Density of Y2Sc3N5 (C2/m) as a function of biaxial strain in the (100) plane

The question is what biaxial strain in the (100) plane brings the density of Y2Sc3N5 (C2/m) to 4.83 g/cm³, give or take 0.01 g/cm³. It is settled by PET-MAD-S 1.6+D3(BJ) calculations in UPET 0.3.1. The available settings are 0, +1, +2 and +3 %, and no others.

First run at +1 %: the result is 4.99 g/cm³. So far the result is too high. It is known that stretching a crystal usually lowers its density. The search therefore moves to +2 %, which gives 4.91 g/cm³. A straight line through the two latest points meets the target at roughly +3.0 %. Next is +3 %, the nearest available, giving 4.83 g/cm³. The result is within the tolerance. The search is complete after three runs.